At which biaxial strain in the (010) plane does the minimum direct gap of Ga2AsP (Cm) come to 0.38 eV, within 0.03 eV? This was determined from BLYP calculations in VASP 6.6.1. For the geometries, we relied on an earlier relaxation with r2SCAN. Within this study, runs can be made at 0, +1, +2 and +3 % and at no other setting.

At 0 %, the initial calculation yields 0.98 eV. +2 % was tried next, because the first run, made at the end of the range of settings, gave a value that was too high and left candidates on one side only. It gave 0.58 eV. Linear estimation from the last two results places the target near +3.0 %, so we ran +3 %, which yields 0.38 eV. No further settings were tried, as this value falls within the tolerance. The search thus required three runs.